Screening crystals of the CsCl type by longitudinal speed of sound

Of 10 crystals of the CsCl type, I want the one whose longitudinal speed of sound is 6.70 km/s, within 0.07 km/s. Calculations with PBEsol in CP2K are done for one candidate at a time. Below, the candidates are listed with their volume per atom, taken from earlier calculations.

```
candidate,volume per atom (Å³)
FeCo,11.1
TiRe,14.7
AlNi,11.8
AlRu,13.3
WMo,15.5
TiTc,14.5
TiFe,12.4
MnAu,15.9
RuSi,12.5
TiRu,14.2
```

For crystals of the CsCl type, earlier results suggest that a larger volume per atom mostly goes with a lower longitudinal speed of sound, and the choice of candidates follows this.

First candidate: RuSi, with a longitudinal speed of sound of 7.09 km/s.

That is too high, so the next candidate should have a larger volume per atom: AlRu, with 13.3 Å³. It gives 6.78 km/s.

Too high, so I pick TiRu, whose volume per atom is larger at 14.2 Å³. Its result is 6.74 km/s.

That matches the target of 6.70 km/s, and the search stops after three runs.